We now ask at which pressure the mean nearest-neighbour distance of Mg3Zn2Cd3S8 (C2/m) reaches 2.5577 Å, to within 0.0030 Å, and we answer this with calculations using PBE in VASP. In answering this, we are restricted to the settings at which a run can be made, namely 0, 1.5, 3, 4.5 and 6 GPa.

The first run, at 4.5 GPa, gives 2.5717 Å.

So far the result is too high. Physics tells us that pressure usually brings the atoms closer together, and following that hint we move to 6 GPa, where the value comes out at 2.5593 Å.

That falls within the tolerance, so no further runs are needed, and the search is complete after two runs.